Effective electron mass across crystals that contain germanium: search for a target value

Using GPAW 26.7.0 with PBE, candidates from 11 crystals that contain germanium are calculated one by one until one has an effective electron mass of 0.459 mₑ within 0.040 mₑ. Prior to these calculations, rev-vdW-DF2 was used to relax the structures.

Known values of the minimum direct gap, from earlier calculations, for each candidate:

```
candidate   structure  minimum direct gap (eV)
Ge2O3            Cmcm                      2.4
CdGe2Cl6        P-3m1                      2.8
Ge3SnSe2S2         Pm                      1.0
Ge2BrN         Pmn2_1                      1.0
GeSnO2         Cmc2_1                      2.1
Ge3SnBr8        P-6m2                      2.2
GeSe             Pnma                      0.9
Ge3SnCl8        P-6m2                      2.3
Ge3SnSe4           Pm                      0.8
CdGe2Br6        P-3m1                      2.3
GeSnS2         Pmc2_1                      1.2
```

Earlier results for crystals that contain germanium show that those with a larger minimum direct gap mostly have a larger effective electron mass. This guides the choice.

1. With Ge2BrN as the starting point, the result is 0.301 mₑ.
2. Since the result falls short of the target, GeSnS2 follows, with a larger minimum direct gap of 1.2 eV, and yields 0.335 mₑ.
3. From the last two results, a straight line points to a minimum direct gap near 1.9 eV. Running GeSnO2, at 2.1 eV, gives 0.439 mₑ.

This is the crystal that was looked for. It meets 0.459 mₑ, and the search needed three runs.